A target minimum direct gap among crystals that contain zinc

The goal is a crystal with a minimum direct gap of 3.123 eV, within 0.090 eV. The candidates are 10 crystals that contain zinc. We compute them one after another with PBEsol in FLEUR MaX-R8.1. Before computing these properties, we relaxed each structure with PBE. The table below lists the known mean atomic mass of each candidate.

\begin{tabular}{lrr}
\hline
candidate & structure & mean atomic mass (u) \\
\hline
MgZnF4 & Cmmm & 28 \\
ZnHg2Te3 & C2 & 142 \\
ZnCd3Se4 & P3m1 & 90 \\
Ca3ZnO4 & Pm-3m & 31 \\
ZnBeS2 & P3m1 & 35 \\
MgZnBr4 & Cmmm & 68 \\
SrMgZnN2 & P2/c & 41 \\
ZnBeO2 & P3m1 & 27 \\
Mg3ZnO4 & Cmmm & 25 \\
MgZnCl4 & Cmmm & 39 \\
\hline
\end{tabular}

In earlier results for crystals that contain zinc, a higher mean atomic mass usually accompanies a smaller minimum direct gap. Candidates are chosen with this in mind.

The first candidate is ZnHg2Te3. Its minimum direct gap comes out as 0.836 eV. The result undershoots. A lower mean atomic mass should help, so we take ZnCd3Se4 (90 u). It returns 0.438 eV. The result for ZnCd3Se4 moved away from the target, against the rule of thumb. The mean atomic mass is therefore not the only factor. The search continues. Since the value is below the target, we try Mg3ZnO4, with a lower mean atomic mass of 25 u. This gives 3.147 eV. This lies within the tolerance, so this crystal is the one looked for.